The minimum direct gap of 10 crystals of space group Pm is calculated one candidate at a time, with PBEsol in Quantum ESPRESSO 7.5, until one comes within 0.10 eV of 1.38 eV.

For each candidate, the volume per atom has been determined in earlier calculations:

| candidate | volume per atom (Å³) |
|---|---|
| ZnBe3O4 | 8.02 |
| AlGaIn2As4 | 25.33 |
| Al4As3P | 22.24 |
| NaAuH2S2 | 16.72 |
| YScAl2N4 | 13.14 |
| HfSi4GeN8 | 11.76 |
| YSc4InN6 | 11.91 |
| ZrZnAl2N4 | 11.94 |
| Zr2TiPb3O9 | 13.84 |
| LiNbAlSbO6 | 11.87 |

Among crystals of space group Pm, earlier calculations indicate that those with a larger volume per atom generally have a smaller minimum direct gap, and the selection was made on this basis.

The search begins with HfSi4GeN8, which gives 2.87 eV. Since the result is too high, Al4As3P is chosen next for its larger volume per atom of 22.24 Å³. Its calculated value is 1.59 eV. A straight line through the last two results puts the target at a volume per atom of about 23.96 Å³. Of the remaining candidates, AlGaIn2As4 comes nearest, with 25.33 Å³, and gives 0.19 eV. Within the set of candidates, the search produced no match. According to the results and the rule governing the search, a volume per atom between 22.24 Å³ and 25.33 Å³ would be required. No untried candidate has a value in this interval. The result closest to it was 1.59 eV, for Al4As3P.